The question is which of these 12 crystals that contain selenium has a formation energy of -0.77 eV/atom, within 0.03 eV/atom. The formation energy is calculated with PET-MAD-S 1.6+D3(BJ) in UPET, one candidate at a time.

Earlier calculations already provide the volume per atom of all candidates:

```
candidate	volume per atom (Å³)
Li3BiSe3 (R3c)	22.13
Hg4Se3S (P-1)	26.69
Sb2Te2Se (R3m)	30.67
BeCdSeS (P3m1)	20.62
Bi6Te3Se4S2 (Cm)	30.08
Si2SeS3 (Cm)	25.53
Sb4Se3S3 (Pm)	26.12
Al4Se3S (P3m1)	24.06
W3MoSe2S6 (Imm2)	18.63
Cd3HgSe4 (Pm)	28.60
ZrHf3Se3S5 (Pm)	23.54
InSe (Pnnm)	26.52
```

The choice follows a trend seen in earlier results for crystals that contain selenium: those with a larger volume per atom mostly have a higher formation energy as well.

1. Starting with InSe, the calculated formation energy is -0.65 eV/atom.
2. Too high. The next candidate is Si2SeS3, whose volume per atom is smaller at 25.53 Å³, and it gives -0.74 eV/atom.

The value is acceptably close to -0.77 eV/atom, which makes this crystal the answer.